Looking for an effective hole mass of 2.36 mₑ within 0.08 mₑ among 8 crystals that contain oxygen, calculating one candidate at a time with PBEsol in VASP.

For a start, here is the band gap of each candidate from earlier calculations.

| candidate | structure | band gap (eV) |
|---|---|---|
| Y2Si2O7 | P2_1/m | 5.2 |
| KHf2AsO6 | Amm2 | 3.3 |
| HfSiCO6 | P1 | 4.7 |
| Sn2Pb4Bi2O13 | Imm2 | 0.9 |
| NaLiLa2Hf4O12 | P1 | 3.8 |
| SrZr2PbO6 | I-42m | 3.3 |
| BeSnO2 | I-42d | 0.6 |
| MgZn5O6 | P31m | 1.1 |

For crystals that contain oxygen, past results show band gap and effective hole mass mostly rising together: a larger band gap, a larger effective hole mass. That steers the search. Starting with HfSiCO6: 2.57 mₑ. Too high, so we chose NaLiLa2Hf4O12, with a smaller band gap of 3.8 eV. It gives 2.32 mₑ. This one fits 2.36 mₑ within the tolerance, so the search ends here after two runs.